Among 13 crystals that contain yttrium, a crystal with a Young's modulus of 213 GPa, within 8 GPa, was sought. The Young's modulus was calculated for one candidate at a time with SevenNet-l3i5 in SevenNet.

The table below lists the volume per atom of each candidate as known from earlier calculations.

```
candidate,structure,volume per atom (Å³)
LaGd2YO6,P3m1,14.88
LaYSi2O7,C2/c,14.22
YIn2BiO6,P-3m1,15.17
YCoNi3B,C222,12.39
YSc2N3,P2_1/m,12.66
NaYSn2O6,P4/mmm,13.23
GdY5,Amm2,32.94
YCo3NiB,P6/mmm,12.38
Y2CdSiO6,R-3,12.17
YAl2GaO6,R3,10.38
YScAl2O6,R3,10.90
NaYSi2O6,P4/mmm,9.30
LaYBe2O5,Cc,11.07
```

Earlier results for crystals that contain yttrium show that those with a larger volume per atom mostly have a lower Young's modulus. This trend guided the choice of candidates. First, LaYSi2O7 was calculated. The result is 118 GPa. This is below the target, so a crystal with a smaller volume per atom was chosen next: NaYSi2O6, whose volume per atom is 9.30 Å³. It gives 307 GPa. Linear estimate: a volume per atom of about 11.75 Å³. Nearest remaining candidate: Y2CdSiO6, with 12.17 Å³. Result: 128 GPa. A straight line through the last two results puts the target at a volume per atom of about 10.81 Å³. Of the remaining candidates, YScAl2O6 (10.90 Å³) comes nearest and gives 212 GPa. This crystal meets the criterion, and the search stops here.